Here the task is to find which biaxial strain in the (11-20) plane gives MgPbSeS (R3m) a minimum direct gap of 1.081 eV, within 0.005 eV, and PBE calculations in VASP do the work. Now, runs can be done at -2.4, -1.6, -0.8 and 0 %, but not at any other setting.

First we try -0.8 %. That gives 1.118 eV.

That's above the target. Since one run can't tell us the direction, we add a run at -1.6 %, which gives 1.081 eV. That result is within the tolerance, and the search ends.